# A survey of crystals of two elements for a prescribed mean nearest-neighbour distance

Among 11 crystals of two elements, a crystal is sought with a mean nearest-neighbour distance of 2.357 Å, within a tolerance of 0.030 Å. The mean nearest-neighbour distance of each candidate is calculated in turn with LDA, using CP2K.

Known values of the mean atomic mass for all candidates are collected in the table below.

```
candidate         mean atomic mass (u)
CaCl2 (Pnnm)                        37
SnS2 (Pa-3)                         61
NiTe2 (Pa-3)                       105
SiSn (R-3m)                         73
Si5Sn (Cmc2_1)                      43
InF3 (ReO3 type)                    43
VSi2 (P6_422)                       36
CrP (Pnma)                          41
AlAg (P-6m2)                        67
SnF4 (I4/mmm)                       39
CsBr (rock salt)                   106
```

In earlier results for crystals of two elements, the mean atomic mass and the mean nearest-neighbour distance mostly rise together, those with a higher mean atomic mass having a larger mean nearest-neighbour distance. This serves as a guide to the choice. CrP is calculated first and gives 2.263 Å. Since the value falls short of the target, the next candidate should have a higher mean atomic mass. The choice falls on Si5Sn (43 u), which gives 2.361 Å. This crystal thus satisfies the criterion, and the search ends here.